# Search over pressure for a target lattice parameter c in ZrTiPb2O6 (P4/mmm)

Goal: a lattice parameter c of 7.990 Å (within 0.005 Å) for ZrTiPb2O6 (P4/mmm), reached by changing the pressure. Calculations were done with PBEsol in VASP 6.6.1. Calculations could be set up at 0, 2.5, 5 and 7.5 GPa and at no other settings.

At 0 GPa, the first calculation gave 8.023 Å.

Because pressure usually shortens the lattice parameters and the last result was too high, the next setting followed directly: 5 GPa. Its run gave 7.954 Å.

From a linear estimate through the last two runs, the target lay at about 2.4 GPa. We ran the nearest available setting, 2.5 GPa, and got 7.988 Å.

This was close enough to 7.990 Å, which ended the search after three runs.